This search targets a density of 3.992 g/cm³ (within 0.009 g/cm³) for SiGe (Cc), varying the biaxial strain in the (010) plane. All runs use Tersoff in LAMMPS. Runs can be performed at -3, -2, -1 and 0 %, but not at any intermediate setting.

At −2 %, the first result is 4.049 g/cm³. Because stretching a crystal usually lowers its density, a value that is too high points toward −1 %. That run gives 3.990 g/cm³. The result falls within the tolerance, and no further runs are needed.